## Finding a crystal with a wanted mean nearest-neighbour distance among crystals of space group Pa-3

Using PET-OMat-S in UPET 0.3.1, we will calculate the mean nearest-neighbour distance of 12 crystals of space group Pa-3 one by one until we find one at 2.4808 Å, allowing a deviation of 0.0400 Å.

The following table shows the mean atomic mass of each candidate, known in advance.

```
candidate  mean atomic mass (u)
InSb                      118.3
NiSe2                      72.2
MgO2                       18.8
NiS2                       40.9
FeTe2                     103.7
WTe2                      146.3
RuS2                       55.1
CoS2                       41.0
SiN2                       18.7
FeS2                       40.0
GeO2                       34.9
FeSe2                      71.3
```

Here a trend helps: among crystals of space group Pa-3, a higher mean atomic mass mostly goes with a larger mean nearest-neighbour distance, according to earlier results. This guides which candidate to try next. As a first try, FeTe2 gives 2.5949 Å. That is too high, so next is a crystal with a lower mean atomic mass: NiSe2, at 72.2 u. It gives 2.4712 Å. That value is close enough to the target of 2.4808 Å, and this crystal is the one the search was after. It took two runs.